## Finding the pressure that gives Al2Ga2AsP3 (Pm) a chosen density

We look for the pressure that gives Al2Ga2AsP3 (Pm) a density of 3.591 g/cm³, within 0.004 g/cm³, using PET-MAD-S 1.6 calculations in UPET. The available runs cover 0, 0.5, 1, 1.5 and 2 GPa and nothing in between.

A first run at 0 GPa returns 3.567 g/cm³. The value so far is too low. Since pressure raises the density, the next setting to try is 0.5 GPa, which gives 3.590 g/cm³. The value meets the target of 3.591 g/cm³ within the tolerance. The search is complete after two runs.